The search is for one of 10 crystals that contain vanadium with an energy of the first bright exciton of 3.77 eV, give or take 0.01 eV. Each candidate is calculated in turn with HSE06+BSE in VASP. The structures themselves were not relaxed in these calculations. That step had been done earlier with r2SCAN. The refractive index at 589 nm with excitons of every candidate is known from previous calculations. Here they are:

| candidate | refractive index at 589 nm, with excitons |
|---|---|
| YScV2O8 (I-4) | 2.33 |
| VAlO4 (Cmcm) | 2.11 |
| YVO4 (I4_1/amd) | 2.07 |
| ScVO4 (I4_1/a) | 2.43 |
| VGa3O7 (R3m) | 2.05 |
| ScVO4 (Cmcm) | 2.19 |
| BiVO4 (I4_1/amd) | 2.47 |
| VGaO4 (Cmcm) | 2.15 |
| YVO4 (I4_1/a) | 2.21 |
| VInO4 (Cmcm) | 2.10 |

The choice is guided by a pattern seen earlier in crystals that contain vanadium. Those whose refractive index at 589 nm with excitons is higher mostly have a lower energy of the first bright exciton.

First up is YScV2O8, and its energy of the first bright exciton is 3.47 eV.

Since the value falls short, we look for a lower refractive index at 589 nm with excitons and choose YVO4 (I4_1/amd), with 2.07. Its result is 3.68 eV.

The result is below the target, so we turn to a crystal with a lower refractive index at 589 nm with excitons, namely VGa3O7 (2.05), which gives 3.77 eV.

That matches the target of 3.77 eV, so this crystal is the one the search was after.